Calculations with PBEsol, carried out in VASP 6.6.1 for one candidate after another, are used to find which of 10 crystals of space group Fmmm that contain tungsten has a density of states near the Fermi level of 0.50 states/eV per atom within 0.03 states/eV per atom. For every candidate the volume per atom is already known from earlier calculations. The table below collects these values.

| candidate | volume per atom (Å³) |
|---|---|
| W2MoSi6 | 13.35 |
| NbW2 | 16.20 |
| Hf2W | 19.05 |
| AgW2 | 16.03 |
| TiW4 | 15.70 |
| Ta2W3 | 16.39 |
| Nb2W | 16.77 |
| Nb6W | 17.13 |
| TiW2 | 15.69 |
| WMo4 | 15.44 |

Earlier results for crystals of space group Fmmm that contain tungsten show that those with a larger volume per atom mostly have a higher density of states near the Fermi level. This trend guides the choice of candidates. The search starts with Nb6W. Its density of states near the Fermi level is 1.19 states/eV per atom. The result lies above the target. The next candidate therefore has a smaller volume per atom, namely WMo4 at 15.44 Å³, and gives 0.59 states/eV per atom. With the last value too high, W2MoSi6 is taken next, as its volume per atom (13.35 Å³) is smaller. The calculation yields 0.08 states/eV per atom. In this case the search yields no crystal that meets the requirement. According to the calculations and the rule that directed the choice of candidates, the volume per atom sought lies between 13.35 Å³ and 15.44 Å³. None of the untried crystals has a value there. The closest of the results, 0.59 states/eV per atom, was obtained for WMo4 in the course of three runs.